# Screening crystals of four elements for a given effective electron mass

We look for an effective electron mass of 0.23 mₑ, within 0.01 mₑ, among 8 crystals of four elements. Each candidate is calculated in turn with LDA in PySCF. Structural relaxation was done first, with rVV10, and the calculations here were run on the resulting structures.

The minimum direct gap of each candidate is known from earlier calculations:

```
candidate    structure  minimum direct gap (eV)
Sn4TeSeS2           Pm                    0.713
Ge4TeSeS2           Pm                    0.741
GeBi3SbTe7        P3m1                    0.307
Si4Sn4Te9S3         P1                    1.004
InGeSb3S7         P3m1                    0.468
GeBiSb3S7         P3m1                    0.337
GeSb2Te2Se2        R3m                    0.394
Pb4TeSeS2           Pm                    0.410
```

Earlier results for crystals of four elements show that those with a larger minimum direct gap mostly have a larger effective electron mass. This guides the choice of the next candidate.

We start with Ge4TeSeS2. Its effective electron mass comes out as 0.25 mₑ.

Since the value lies above the target, we take Sn4TeSeS2, whose minimum direct gap is smaller at 0.713 eV. Its result is 0.35 mₑ.

Against expectation, the result for Sn4TeSeS2 is further off. So more than the minimum direct gap matters, and we keep searching. Since the value lies above the target, we take InGeSb3S7, whose minimum direct gap is smaller at 0.468 eV. Its result is 0.23 mₑ.

Since this lies within the tolerance, the search ends with this crystal.